One at a time, 9 crystals of three elements are examined with SevenNet-l3i5 in SevenNet to find a crystal whose Debye temperature comes to 310 K, within 20 K. Previous calculations have established the mean nearest-neighbour distance of all the candidates, which are summarised in the table below.

```
candidate          mean nearest-neighbour distance (Å)
Fe2TeS3 (Pm)                                    2.2769
CoPdSi2 (Pmmn)                                  2.3625
In2SnTe (I-42d)                                 2.8897
WMo2C3 (P-6m2)                                  2.1979
TiMo3N4 (P2/m)                                  2.1649
Mg3ZnF8 (Immm)                                  2.0168
Ga3AlN4 (Pm)                                    1.9339
Hf2SN2 (P6_3/mmc)                               2.2571
Ag4Au4Sn (Imm2)                                 2.9230
```

For crystals of three elements, earlier work suggests a general tendency: where the mean nearest-neighbour distance is larger, the Debye temperature is mostly lower. The search makes use of this.

Beginning with Fe2TeS3, the Debye temperature is found to be 398 K. The last result lies above the target, which points to a crystal with a larger mean nearest-neighbour distance. CoPdSi2, at 2.3625 Å, produces 315 K. This is the crystal the search was meant to find, and it took two runs to reach it.